**Which biaxial strain in the (100) plane gives the target band gap in GeO2 (rutile)**

At which biaxial strain in the (100) plane does the band gap of GeO2 (rutile) reach 1.72 eV, to within 0.04 eV? Calculations with PBEsol+D3(BJ) in GPAW 26.7.0 answer this. Geometries come from an earlier relaxation with r2SCAN. The choice is restricted to -1, 0, +1 and +2 %.

The first run, at +2 %, gives 1.34 eV. Since the first run sat at the edge of the available settings and its value was too low, the remaining settings all lie on one side. Of these, +1 % is tried next and gives 1.48 eV.

A straight line through the two latest points meets the target at roughly −0.7 %. Next is −1 %, the nearest available, giving 1.83 eV. Drawing a straight line through the last two results puts the target near −0.4 %. At 0 %, the nearest available, the value is 1.64 eV. The search ends without a match. −1 % and 0 % are neighbours among the available settings, and their results bracket 1.72 eV, yet both fall outside the tolerance. The closer one is 0 %, with 1.64 eV. Linear interpolation puts the target at about −0.4 %.

Table of runs, in order of calculation.

```
strain (%)  band gap (eV)
2                    1.34
1                    1.48
−1                   1.83
0                    1.64
```